The goal is the biaxial strain in the (100) plane at which Si4GeSnC2 (Pm) has a volume per atom of 17.054 Å³, to within 0.050 Å³. Runs use GFN1-xTB in tblite 0.8.0. Only the settings 0, +1.5, +3 and +4.5 % are available for runs.

The search begins at +4.5 %, with a result of 17.388 Å³. The value so far is too high. Since stretching a crystal usually gives it more volume, the next setting is +3 %, which gives 17.146 Å³.

Still short of the target, so we continue in the same direction to +1.5 % and get 16.889 Å³. Neither +1.5 % nor +3 % gives a result within the tolerance, although the target 17.054 Å³ lies between them and no setting lies in between. Of the two, +3 % is closer, with 17.146 Å³. A linear estimate places the target at about +2.5 %.

For reference, the runs described above are listed here in order of execution.

| strain (%) | volume per atom (Å³) |
|---|---|
| 4.5 | 17.388 |
| 3 | 17.146 |
| 1.5 | 16.889 |